Which of the crystals of space group P-43m has the wanted maximum zone-centre phonon frequency without LO shift

Search over 11 crystals of space group P-43m for a maximum zone-centre phonon frequency without LO shift of 383 cm⁻¹, within 10 cm⁻¹. Method: PBE. Program: GPAW. One candidate per run.

Known bulk modulus, taken from earlier calculations, per candidate:

| candidate | bulk modulus (GPa) |
|---|---|
| InB3P4 | 117.7 |
| Cd4Te3Se | 37.9 |
| Cs4SnS4 | 11.0 |
| Rb4SnS4 | 13.5 |
| K4SnS4 | 16.6 |
| In4As3P | 52.2 |
| Al4PN3 | 149.2 |
| Si3Ge5 | 71.1 |
| Zn4TeSe3 | 53.4 |
| Si7Sn | 78.6 |
| Al4SbAs3 | 61.9 |

Earlier results for crystals of space group P-43m show that a higher bulk modulus mostly goes with a higher maximum zone-centre phonon frequency without LO shift. This guides the choice.

1. The first candidate is K4SnS4. Its maximum zone-centre phonon frequency without LO shift is 317 cm⁻¹.
2. Below the target. A higher bulk modulus is needed, so Cd4Te3Se comes next, with 37.9 GPa. Its result is 153 cm⁻¹.
3. Cd4Te3Se goes against the rule of thumb. Its result is further from the target. The bulk modulus alone does not decide. The search continues. To raise the value, Si7Sn was calculated next, its bulk modulus being 78.6 GPa and thus higher. The result was 472 cm⁻¹.
4. A straight line through the last two points meets the target near a bulk modulus of 67.2 GPa. Among those left, Si3Ge5 is nearest with 71.1 GPa. Its result is 393 cm⁻¹.

This is the one that was looked for, with the target of 383 cm⁻¹ met.